Finding the biaxial strain in the (001) plane at which HfGa6Fe6 (Immm) reaches a given maximum atomic spin moment

We seek the biaxial strain in the (001) plane at which HfGa6Fe6 (Immm) has a maximum atomic spin moment of 1.76 μB, to within 0.01 μB. The maximum atomic spin moment is calculated with LDA using VASP. Consider only -1.5, 0, +1.5 and +3 %, since runs at any other setting are not possible here.

At 0 %, the calculation yields 1.60 μB. Since the value is too low and one run does not fix the direction, a second point is taken at -1.5 %. It gives 1.54 μB.

From the last two runs, a linear estimate gives +4.0 %. The run at the nearest setting, +3 %, yields 1.76 μB. The value is accepted. In total, three runs were made.